The search concerns 10 crystals of space group R32, and the goal is a volume per atom of 15.109 Å³, within 0.400 Å³. With PBE+D3 in CP2K, the candidates are calculated one at a time. For every candidate the mean atomic mass is known in advance. The values are given below.

```
candidate  mean atomic mass (u)
LiHN2O6                    13.2
LiP2HO6                    16.6
HgPbO3                     91.2
BaGeO3                     51.6
SnO2                       50.2
Au5Bi                     199.0
HgGeO3                     64.2
LiAs2HO6                   25.4
HgSiO3                     55.3
SiO2                       20.0
```

For crystals of space group R32, earlier results link a higher mean atomic mass to a larger volume per atom in most cases. The choice of the next candidate follows this rule. For HgGeO3, the first candidate, the calculation gives 12.277 Å³. This is too low, so a crystal with a higher mean atomic mass comes next: HgPbO3, with 91.2 u. It gives 15.210 Å³. With this result inside the tolerance, the search among the crystals stops here.